## Finding the pressure at which SnSe2 (CdI2 type) has the desired volume per atom

Calculations with PBE+D3(BJ), run in VASP 6.6.1, are used to find the pressure that gives SnSe2 (CdI2 type) a volume per atom of 24.8 Å³ within 0.1 Å³. The available settings are limited to 0, 1, 2 and 4 GPa, and no runs can be made at other values.

The first run, at 0 GPa, gives 25.6 Å³. It is known that pressure lowers the volume per atom. With the current value too high, this points to 2 GPa as the next setting, which gives 24.3 Å³. A linear estimate through the two latest runs gives about 1.2 GPa. The run at the nearest setting, 1 GPa, yields 24.8 Å³. Since this is within the tolerance, the search is closed, having taken three runs in total.